The aim is to identify which of 9 crystals that contain selenium has a Fermi velocity of 5.802 ×10⁵ m/s, within 0.100 ×10⁵ m/s. The Fermi velocity is calculated for one candidate at a time, using PBEsol in Quantum ESPRESSO. For all candidates, the mean nearest-neighbour distance has already been calculated. The values are collected below.

```
candidate     structure  mean nearest-neighbour distance (Å)
Cd2SeO             R-3m                                2.522
Cr2SeO             R-3m                                2.320
CdPbSe2          P4/mmm                                2.932
GaCuSe2          P4/mmm                                2.584
MnCoSe     half-Heusler                                2.393
PdSe          NiAs type                                2.621
ZnGeSe2            R-3m                                2.680
TiSe            WC type                                2.569
GaAuSe2            P3m1                                2.470
```

Previous calculations on crystals that contain selenium show a tendency for the Fermi velocity to be higher when the mean nearest-neighbour distance is larger. This tendency informs the choice of the next candidate.

For Cd2SeO, the first crystal considered, the calculation gives 3.538 ×10⁵ m/s.

Since the result falls short of the target, the next candidate should have a larger mean nearest-neighbour distance. PdSe, at 2.621 Å, is selected and yields 4.915 ×10⁵ m/s.

A straight line through the last two results places the target at a mean nearest-neighbour distance of about 2.685 Å. Of the remaining candidates, ZnGeSe2 comes closest, at 2.680 Å, and gives 5.870 ×10⁵ m/s.

This crystal is therefore the one sought, and the search ends after three runs.